To find which of 14 crystals that contain aluminium reaches an effective electron mass of 0.43 mₑ (within 0.04 mₑ), candidates were run one by one with PBE in SIESTA 5.4.2. All geometries come from an earlier relaxation with PBEsol.

The table below lists the band gap of each candidate, taken from earlier calculations.

| candidate | structure | band gap (eV) |
|---|---|---|
| Mg3AlGaO6 | R3m | 3.07 |
| Al5In3N8 | Cm | 1.81 |
| LaAl2SbO6 | R32 | 1.75 |
| Al3In3SbAs3P2 | P31m | 0.90 |
| La2ScAlO6 | I4/m | 3.54 |
| RbAlH8N4 | P4/n | 3.40 |
| Al2Ga2GeO8 | C2/m | 2.96 |
| GaAlSb2 | R3m | 0.43 |
| Y2ScAlO6 | I4/m | 3.41 |
| AlIn3O6 | Pm | 0.66 |
| AlInB4N6 | Cm | 3.06 |
| ZnAl4SnO8 | C2/m | 0.40 |
| Sc2AlBiO6 | Cm | 1.80 |
| Al4InN5 | R-3m | 2.88 |

Among crystals that contain aluminium, a larger band gap has mostly gone with a larger effective electron mass in earlier results, and the search uses this as a guide. The first candidate is Mg3AlGaO6, and its effective electron mass comes out as 0.33 mₑ. Too low. Moving to a larger band gap, the next candidate is RbAlH8N4 (3.40 eV), which gives 0.42 mₑ. Target of 0.43 mₑ met. This crystal is the one the search was after.